The task was to find the volume per atom that brought the pressure of C (diamond) to -14 GPa, within 3 GPa. Each run was a BLYP+D3(BJ) calculation done in VASP 6.6.1. We could only run calculations at 5.331, 5.558, 5.672, 5.899 and 6.012 Å³, so we limited the search to these settings.

We started at 5.558 Å³ and got 10 GPa.

We were too high at this stage. Since a smaller volume means a higher pressure, we moved to 5.899 Å³, on the side that should correct this. That run gave -14 GPa.

That result fell within the tolerance of the target, and we ended the search after two runs.